**Tuning the band gap of LaYAl2O6 (I-42m) by means of the biaxial strain in the (001) plane**

For LaYAl2O6 (I-42m), we look for the biaxial strain in the (001) plane giving a band gap of 3.75 eV, accepting results within 0.01 eV. The calculations use PBEsol in Quantum ESPRESSO. Only the settings -0.8, 0, +0.8 and +1.6 % are available for runs in this workflow.

A first calculation at 0 % returns 3.63 eV. The result falls short of the target. To establish the direction, a further run is made at +1.6 %, returning 3.75 eV. With this value inside the tolerance, the workflow finishes.